This part looks for the biaxial strain in the (11-20) plane that gives NbTe (NiAs type) a density of states near the Fermi level of 0.52 states/eV per atom, within 0.01 states/eV per atom. All runs use PBEsol in VASP 6.6.1. The settings we can compute are limited to -1, 0, +1 and +2 %.

We start at 0 %, which gives 0.49 states/eV per atom.

The result is too low, and with just one run the direction is unclear. We therefore try +2 %, which gives 0.58 states/eV per atom.

A linear estimate based on the last two runs gives about +0.7 %. The closest available choice is +1 %, which yields 0.51 states/eV per atom.

That is inside the tolerance for a target of 0.52 states/eV per atom, so we stop after three runs.